Question: which of 10 crystals that contain boron has a band gap of 1.687 eV, within 0.080 eV? Method: optB86b-vdW in VASP 6.6.1, one candidate per run. Before these calculations, each structure had been relaxed with rev-vdW-DF2.

The table below gives the known mean atomic mass of every candidate.

| candidate | mean atomic mass (u) |
|---|---|
| GaB3As2N2 (Pmm2) | 35 |
| B6AsN5 (R32) | 17 |
| AlBAs2 (Pmm2) | 47 |
| AlB2P3 (Cmcm) | 24 |
| AlB3As2N2 (Pmm2) | 30 |
| BN (R3m) | 12 |
| InB7N8 (Cmm2) | 19 |
| B6SbN5 (R32) | 21 |
| AlBN2 (P-3m1) | 16 |
| B6PN5 (R32) | 14 |

Within crystals that contain boron, the band gap is mostly smaller where the mean atomic mass is higher. Earlier results show this trend. It guides which candidate comes next.

The search starts with AlB3As2N2. The result is 0.352 eV. The value falls short. Moving to a lower mean atomic mass, the next candidate is B6AsN5 (17 u). It gives 1.653 eV. The crystal meets the target. No further candidates are needed.